We have 11 crystals of two elements. We want one with a density of 10.39 g/cm³, give or take 0.20 g/cm³. Each candidate is calculated in turn with rev-vdW-DF2 in VASP. The mean atomic mass is available for all candidates:

```
candidate	structure	mean atomic mass (u)
Mg2Pd	antifluorite	51.68
BiP5	Cm	60.64
CuSn	NiAs type	91.13
IrTe2	CdI2 type	149.14
Mo3Ge	Pm-3n	90.12
NbRu	CsCl type	96.99
SiC	WC type	20.05
Al2Au	antifluorite	83.64
NiO	rock salt	37.35
SiGe3	Imm2	61.49
Bi2O3	Fd-3m	93.19
```

Among crystals of two elements, a higher mean atomic mass mostly goes with a higher density. Earlier results show this. It guides which candidate to try next. Starting with Al2Au, we obtain 7.59 g/cm³. The last result is too low. So the next candidate has a higher mean atomic mass: NbRu, at 96.99 u. It gives 10.25 g/cm³. The target was 10.39 g/cm³. This crystal meets it, so the search stops here.